# WSe2 (P6_3/mmc): the pressure required for a prescribed mean nearest-neighbour distance

Calculations at the PBE+D3(BJ) level in GPAW 26.7.0 were used to locate the pressure at which WSe2 (P6_3/mmc) attains a mean nearest-neighbour distance of 2.523 Å, to within 0.001 Å. Runs can be carried out only at 0, 1.5, 3 and 6 GPa, with no intermediate settings.

The search starts at 0 GPa with a result of 2.534 Å. With the current value too high, the choice of the next setting follows from the fact that pressure usually brings the atoms closer together. Accordingly, 1.5 GPa is calculated next and yields 2.528 Å. According to a linear estimate from the last two runs, the target is reached at about 2.8 GPa. At 3 GPa, the closest available setting, we find 2.523 Å. Since this is within the tolerance, the search is complete after three runs.